Question: which of 12 single layers has an effective electron mass of 0.28 mₑ, within 0.02 mₑ? The effective electron mass is calculated with PBEsol in GPAW 26.7.0, one candidate at a time.

The minimum direct gap of each candidate is known from earlier calculations and listed below.

| candidate | minimum direct gap (eV) |
|---|---|
| MgH2O2 | 3.35 |
| Bi2SbAsTe3Se3 | 0.96 |
| SrBiO2F | 1.38 |
| SiS2 | 2.14 |
| In2Sb2Te2SeS3 | 1.26 |
| CdBiS2Cl | 1.25 |
| AgBiSb2Se6 | 0.50 |
| BiSbAs2Te3Se3 | 0.80 |
| In2SbI | 1.08 |
| AgSbBr4 | 1.30 |
| In4TeSeS2 | 1.18 |
| PtO2 | 2.20 |

For single layers, a larger minimum direct gap has mostly gone with a larger effective electron mass in earlier results, and the choice follows this.

The first candidate is BiSbAs2Te3Se3. Its effective electron mass comes out as 0.10 mₑ. Too low, so next a crystal with a larger minimum direct gap: In4TeSeS2, at 1.18 eV. It gives 0.20 mₑ. The last two results give a linear estimate of about 1.48 eV for the minimum direct gap. Among the rest, SrBiO2F (1.38 eV) is nearest. It gives 0.20 mₑ. The result is below the target. A larger minimum direct gap is needed, so SiS2 (2.14 eV) comes next and gives 0.27 mₑ. That is the crystal we were looking for, found after four runs.